# Searching films that contain selenium for a target ionisation energy

We want to find, among 12 films that contain selenium, one with an ionisation energy of 6.5 eV, give or take 0.1 eV. Candidates are calculated one after another with HSE06 in VASP 6.6.1. We already have the band gaps of all the candidates from earlier work:

```
candidate,crystal structure,film,band gap (eV)
MgSnPbSe3(11-20),P3m1,8.3 Å,1.95
Cu2SiSeS2(010),Imm2,16.5 Å,1.43
Zn4CdTeSe4(11-20),R3m,8.2 Å,2.45
ZnGaAgSe3(010),Cm,10.0 Å,2.33
Ge2TeSe(11-20),R3m,6.1 Å,1.12
Ba2HfSe4(100),I4/mmm,12.8 Å,1.40
ZnAlAsSe(11-20),R3m,8.0 Å,2.66
Mg2CdSe3(010),Cc,6.3 Å,3.18
CdSn4Se5(110),I4/m,13.2 Å,0.94
Mg6Se5S(010),C2/m,17.2 Å,2.05
Zn3Hg2Se5(100),Imm2,6.2 Å,2.19
Cd3Hg2SeS4(100),I-4m2,6.3 Å,1.87
```

The choice is guided by earlier results for films that contain selenium, in which candidates with a larger band gap mostly have a higher ionisation energy. A first calculation, for CdSn4Se5(110), yields an ionisation energy of 4.5 eV. The value falls short of the target, which points to a larger band gap. The next candidate is Mg2CdSe3(010), with 3.18 eV, giving 6.5 eV. This is the crystal in question, found after two runs.